Locating the pressure at which W2Te3Se (P3m1) attains a given mean nearest-neighbour distance

We seek the pressure at which the mean nearest-neighbour distance of W2Te3Se (P3m1) equals 2.657 Å to within 0.001 Å. The calculations use PBE+D3(BJ) as implemented in the unnamed code. Runs are limited to 0, 1.5, 3 and 4.5 GPa, and no intermediate settings are available.

The initial calculation at 0 GPa yields 2.664 Å. So far the value is too high. It is known that pressure usually brings the atoms closer together. The search therefore moves to 3 GPa, which gives 2.650 Å.

The last two results define a straight line that meets the target at about 1.5 GPa. At 1.5 GPa, the nearest setting available, the value is 2.657 Å. This lies within the tolerance, and the search is complete after three runs in total.